## W3MoTe6S2 (Pm): setting the density by adjusting the pressure

To find the pressure at which W3MoTe6S2 (Pm) has a density of 9.5 g/cm³ (within 0.1 g/cm³), I did a series of PBE+D3(BJ) runs with VASP. We can run at 0, 1, 2 and 4 GPa, but not at anything in between or beyond those.

At 0 GPa, the starting point, the result was 8.9 g/cm³. So far the value had come out too low. As pressure raises the density, the sensible next step was 1 GPa, and that run gave 9.1 g/cm³. The change was in the right direction, only too small. The next run, further on at 2 GPa, gave 9.2 g/cm³. Going by a straight line through the two most recent runs, the target should lie near 5.0 GPa. I used the nearest available setting, 4 GPa, which gave 9.5 g/cm³. That falls within the tolerance, so no further runs were needed.